This search goes through 12 crystals of space group Pmmm to find one with a maximum zone-centre phonon frequency without LO shift of 354 cm⁻¹ within 30 cm⁻¹. The calculations use PET-OMAD-S in UPET, one crystal at a time. The following table lists the candidates together with their known mean atomic mass.

```
candidate,mean atomic mass (u)
CoCuAgSn,87.26
TiNbSiGe,60.37
NbV2WGe8,79.97
Na3Cu3AsN,43.57
TiNb7N8,50.64
Ti3VSi4,38.36
HfMoO4F2,47.05
Pt3SnS4,104.02
HfNb7N8,58.81
ZrNb7N8,53.35
ZrVPd2Si4,58.42
ZrWO4F2,47.13
```

For crystals of space group Pmmm, previous results indicate that the maximum zone-centre phonon frequency without LO shift is mostly lower where the mean atomic mass is higher. This trend is used to choose candidates.

Starting with TiNb7N8, we obtain a maximum zone-centre phonon frequency without LO shift of 615 cm⁻¹. Since the value is too high, the next candidate is NbV2WGe8, with a higher mean atomic mass of 79.97 u. Its result is 272 cm⁻¹. The result lies below the target. We therefore move to a lower mean atomic mass and calculate HfNb7N8 (58.81 u), which yields 617 cm⁻¹. This is too high, so a crystal with a higher mean atomic mass is next: TiNbSiGe, whose mean atomic mass is 60.37 u. It gives 376 cm⁻¹. The search is complete after four runs, with this crystal as the result.